At which share of Hf replaced by Zr does the lattice parameter a of HfSi2 (Cmcm) come to 3.6671 Å, within 0.0010 Å? Runs with PBEsol in the unnamed plane-wave code were made to find out. Only the settings 0, 25, 50, 75 and 100 % were available for the runs.

A first run at 50 % gave 3.6610 Å. The result fell short of the target, but a single run gave no direction. A second run at 0 % gave 3.6474 Å.

A straight line through the last two runs reached the target at about 72 %. The nearest setting available, 75 %, gave 3.6671 Å. This was within the tolerance, and the search ended after three runs.

The runs were made in the following order.

\begin{tabular}{lr}
\hline
share replaced (\%) & a (Å) \\
\hline
50 & 3.6610 \\
0 & 3.6474 \\
75 & 3.6671 \\
\hline
\end{tabular}